## Searching among crystals of four elements for a given volume per atom

We search 15 crystals of four elements for a volume per atom of 11.060 Å³, allowing a deviation of 0.600 Å³. The calculations, one candidate at a time, use MACE-MPA-0 in MACE. To guide the choice, the table below lists the mean atomic mass of each candidate, which is already known.

| candidate | mean atomic mass (u) |
|---|---|
| Si4Ge3Sn2C (Cm) | 58 |
| NaLaTi2Se6 (Amm2) | 73 |
| ZnGa2GeO6 (P4/mmm) | 37 |
| Ti4Ni5SiGe2 (C2) | 55 |
| MgZn3Cd2O6 (Cm) | 45 |
| LiHf2SbO6 (I-42m) | 58 |
| NiPtSiGe (P4mm) | 89 |
| AlIn2AsP2 (Cm) | 66 |
| AlGa2In3N6 (Cm) | 50 |
| YSc2InN4 (P4mm) | 44 |
| NaLaHf2O6 (Cmmm) | 61 |
| HfSnPb3O7 (I4mm) | 86 |
| Zr3HfTi2N6 (Amm2) | 53 |
| Sr2ZrSnO6 (P4/mbm) | 48 |
| Cu2Ag2BrCl3 (Pmm2) | 66 |

Among crystals of four elements, earlier results show that the volume per atom is mostly larger when the mean atomic mass is higher, which gives us a sensible order in which to test the candidates.

We begin the search with NaLaHf2O6, obtaining a volume per atom of 13.493 Å³. Since we are above the target, the next candidate should have a lower mean atomic mass. We choose Ti4Ni5SiGe2, whose mean atomic mass is 55 u, and get 13.519 Å³. The rule of thumb fails for Ti4Ni5SiGe2, whose result lies further from the target than before. The mean atomic mass alone does not settle the matter, and we carry on. Because the value is above the target, we look for a lower mean atomic mass and take Sr2ZrSnO6 (48 u). Its result is 14.031 Å³. Contrary to the rule of thumb, Sr2ZrSnO6 takes us further from the target. Clearly the mean atomic mass does not decide everything, and the search goes on. Because the value is above the target, we look for a lower mean atomic mass and take ZnGa2GeO6 (37 u). Its result is 11.130 Å³. This matches the target of 11.060 Å³, so the search stops after four runs.